This search covers 17 crystals of three elements. The target is a band gap of 0.7 eV, within 0.1 eV, and each candidate gets its own revPBE run in Quantum ESPRESSO. The relaxed structures come from PBEsol.

Known values of the mean atomic mass for the candidates:

| candidate | mean atomic mass (u) |
|---|---|
| CrWN2 (P-6m2) | 66 |
| Ge2N2O (Cmc2_1) | 38 |
| ZrTi3O8 (C222) | 30 |
| MgZnO2 (R-3m) | 30 |
| W2MoO9 (P4/mmm) | 51 |
| MgHgTe2 (P-4m2) | 120 |
| K2PtCl4 (P4/mmm) | 59 |
| WGeTe8 (P422) | 128 |
| Pb3SeS2 (I4/mmm) | 127 |
| Cd6TeSe5 (P3m1) | 100 |
| Sc2SO2 (P6_3/mmc) | 31 |
| LaFeO3 (R-3c) | 49 |
| YAuPb (half-Heusler) | 164 |
| Si7Ge2Sn (R3m) | 46 |
| MgTiO3 (R-3) | 24 |
| ScGaO3 (R32) | 33 |
| Zr3SnO8 (R-3) | 43 |

For crystals of three elements, those with a higher mean atomic mass mostly have a smaller band gap. We use this to choose the next candidate. First candidate: Pb3SeS2, with 0.3 eV. This is too low, so we pick a crystal with a lower mean atomic mass: MgHgTe2, at 120 u. It gives 0.7 eV. The result meets the target of 0.7 eV, so this is our crystal.